**Finding the pressure that gives Na2CuCl3 (P-3m1) the wanted density**

The goal is a density of 3.57 g/cm³, within 0.05 g/cm³, for Na2CuCl3 (P-3m1). The setting to adjust is the pressure, and each run uses PET-MAD-S 1.6 in UPET 0.3.1. Runs can only be set up at the following settings: 0, 3, 6 and 12 GPa.

A first calculation at 12 GPa yields 3.67 g/cm³. So far the result is too high, and it is known that pressure raises the density. The search therefore continues with 3 GPa and obtains 3.22 g/cm³. The target lies between the results at 3 GPa and 12 GPa, so the next run is at 6 GPa, between the two. It gives 3.40 g/cm³. In the end, neither 6 GPa nor 12 GPa gives a result within the tolerance, although 3.57 g/cm³ lies between their results and the two settings are neighbours. The closer one is 12 GPa, at 3.67 g/cm³. A straight line through both results hits the target near 9.8 GPa.